The aim here is to find the pressure at which the lattice parameter c of HfPbSO2 (P4/mmm) equals 4.857 Å to within 0.010 Å. The calculations use PET-OMAD-S as implemented in UPET 0.3.1. Calculations are available only at 0, 5, 10 and 15 GPa.

The search starts at 0 GPa, where the result is 5.095 Å. It is known that pressure usually shortens the lattice parameters. Given a result that is too high, the search continued with 5 GPa, which gave 4.999 Å. This moved toward the target without reaching it. Continuing in the same direction to 15 GPa gives 4.860 Å. With this result inside the tolerance, the search is complete.